Using Quantum ESPRESSO at the PBE level, we looked for a crystal among 13 crystals of space group I4/mmm whose maximum atomic spin moment is 3.4 μB, within 0.1 μB, one calculation at a time.

The table gives the mean nearest-neighbour distance of each candidate, taken from earlier calculations.

```
candidate	mean nearest-neighbour distance (Å)
VO	2.129
Mn2Au	2.714
Fe2Ni	2.502
SrMnPb2	3.102
Ga2FeNi5N2	2.048
Ca3Ru2O7	2.074
CsMn2P2	2.549
Ba3Ru2O7	2.214
MnFe3Ni4	2.528
Fe2Au3	2.744
Sr3Ru2O7	2.136
Ba2Tl2CuO6	2.145
Fe12Pt2SiGe	2.522
```

Going by earlier results for crystals of space group I4/mmm, candidates with a larger mean nearest-neighbour distance should mostly have a larger maximum atomic spin moment, so the choice is made on that basis.

First up is VO: its maximum atomic spin moment comes out at 1.7 μB. The result is below the target, so we moved to Mn2Au, whose mean nearest-neighbour distance is larger at 2.714 Å. It gives 3.4 μB. This meets the target of 3.4 μB, so it is the crystal in question.